I searched 10 crystals with the zinc-blende structure that contain sulfur for a density of 5.6 g/cm³, with a tolerance of 0.2 g/cm³, calculating one candidate at a time with PET-MAD-S 1.6 in UPET.

The table below gives the known mean atomic mass of each candidate.

| candidate | mean atomic mass (u) |
|---|---|
| SnS | 75.4 |
| CdS | 72.2 |
| AgS | 70.0 |
| LuS | 103.5 |
| MgS | 28.2 |
| GeS | 52.3 |
| HgS | 116.3 |
| BeS | 20.5 |
| ZnS | 48.7 |
| CuS | 47.8 |

For crystals with the zinc-blende structure that contain sulfur, earlier results show that those with a higher mean atomic mass mostly have a higher density, so I used that to guide the choice.

I started with GeS, which gives 3.1 g/cm³.

The value is too low, so LuS is tried next for its higher mean atomic mass of 103.5 u. It gives 6.7 g/cm³.

Since the value is too high, the next choice is SnS, whose mean atomic mass is lower at 75.4 u. The result is 3.7 g/cm³.

After three runs, I have to stop here without a match. Going by the results so far and the rule I used to choose candidates, the crystal I'm after should have a mean atomic mass between 75.4 u and 103.5 u, but none of the candidates I haven't tried yet falls in that range. The closest I got was 6.7 g/cm³ for LuS.